At which pressure does the lattice parameter c of Al6CuPt (P4/mmm) reach 7.4692 Å? We allow a tolerance of 0.0100 Å and find the answer with PET-OMat-S calculations in UPET 0.3.1. It helps to know from the start that runs are possible only at 0, 3, 6 and 12 GPa and at no setting in between.

The first run, at 0 GPa, gives 7.6385 Å. Let us use what we know from physics. The current value is too high, and pressure usually shortens the lattice parameters. That points us toward 3 GPa, and the calculation gives 7.5676 Å. The last two runs define a straight line, and that line reaches the target near 7.2 GPa. The closest setting on offer is 6 GPa. It gives 7.4660 Å. This is close enough to the target of 7.4692 Å, so the search ends after three runs.